Using CHGNet 0.3.0 in the chgnet package, we calculate the mean nearest-neighbour distance of 12 crystals that contain cadmium one by one until one reaches 2.5497 Å within 0.0300 Å. Each candidate's mean atomic mass is known beforehand:

```
candidate        structure  mean atomic mass (u)
MgCdSeS               Pmm2                 61.94
Cd3Se2S              P-3m1                 87.87
MgCd2TeO6            Fm-3m                 47.27
La2CdNiO6              R-3                 54.49
MgZn2CdS4             P3m1                 49.46
Cs2CdSeSO6             R3m                 53.20
CdCu2SnSe4           I-42m                 84.26
Zn2CdO3             Cmc2_1                 48.53
Mg2ZnCd4HgTe8         Imm2                111.56
MgCdTeS                R3m                 74.09
CdTe           zinc blende                120.00
Cd2TeSe             P4/mmm                107.85
```

In earlier results for crystals that contain cadmium, the mean nearest-neighbour distance is mostly larger where the mean atomic mass is higher. This is used to pick candidates.

1. The first calculation, for La2CdNiO6, gives 2.0337 Å.
2. The value falls short, so we choose a higher mean atomic mass. Cd3Se2S, with 87.87 u, gives 2.8246 Å.
3. A straight line through the last two results meets the target at a mean atomic mass of about 76.27 u, so we calculate MgCdTeS, the nearest remaining at 74.09 u, and get 2.6160 Å.
4. A linear estimate from the last two results places the target near a mean atomic mass of 69.71 u. The closest remaining candidate is MgCdSeS, at 61.94 u, which gives 2.5502 Å.

This crystal is therefore the one looked for. Search complete after four runs.